Using MACE at the MACE-MPA-0 level, we calculate the longitudinal speed of sound of 12 crystals of space group Pm-3m one at a time until a value of 7.204 km/s, within 0.100 km/s, is found.

The table below gives the volume per atom of each candidate, taken from previous calculations.

| candidate | volume per atom (Å³) |
|---|---|
| MgCu3O4 | 9.51 |
| AlCo3C | 10.29 |
| VMn2Al | 12.32 |
| Sr3SnO | 27.49 |
| Li4IBr3 | 22.85 |
| CaLi2Si | 20.22 |
| Ba3SnO | 33.16 |
| Y3ScO | 23.45 |
| Sr3NiO4 | 15.87 |
| ZrHf3N4 | 11.79 |
| Cr4CN3 | 8.20 |
| Ca3SnO | 23.09 |

Previous results for crystals of space group Pm-3m reveal an inverse correlation: those with a larger volume per atom mostly exhibit a lower longitudinal speed of sound. This informs the order of evaluation.

We begin with AlCo3C, for which the longitudinal speed of sound is 7.089 km/s.

The result is below the target, so MgCu3O4, with a smaller volume per atom of 9.51 Å³, is calculated next and gives 6.131 km/s.

For MgCu3O4, the value departed from the target rather than approaching it, which shows that the volume per atom is not the sole factor. Further candidates are considered. With the value too low, a smaller volume per atom is sought, and Cr4CN3 (8.20 Å³) is selected. It returns 7.266 km/s.

The result agrees with 7.204 km/s within the tolerance, so this crystal is the one sought.